## Tuning the density of LiGaTe2 (I-42d) through the pressure

The aim of this part of the work was to locate the pressure for which the density of LiGaTe2 (I-42d) equals 5.00 g/cm³ within a tolerance of 0.01 g/cm³. The calculations were carried out with PET-OMAD-S in UPET. Since runs are possible only at 0, 0.5, 1 and 2 GPa, the answer is restricted to these values.

An initial calculation at 0 GPa yields 4.70 g/cm³. It is known that pressure raises the density. As the current result was too low, this pointed to 0.5 GPa as the next setting, and the run there gave 4.78 g/cm³. The straight line defined by the last two results crosses the target at approximately 1.87 GPa, so the next run was made at 2 GPa, the nearest available setting. It yields 5.00 g/cm³. The result is thus within the tolerance, and the search concluded after three runs in total.